Target: a density of 13.03 g/cm³ for Os4Si3Ge (R3), to within 0.06 g/cm³. Variable: biaxial strain in the (11-20) plane. Calculations: MACE-MPA-0, MACE 0.3.16. Calculations are available only at -3, -1.5, 0, +1.5 and +3 %.

Starting at 0 %, the value obtained is 13.62 g/cm³.

The result is too high. The next setting, +3 %, was taken on the side indicated by the fact that stretching a crystal usually lowers its density. It gave 13.02 g/cm³.

This satisfies the tolerance for the target value 13.03 g/cm³, and the search ends after two runs.

Exactly 13.03 g/cm³ corresponds, by interpolation between the runs, to about +2.95 %.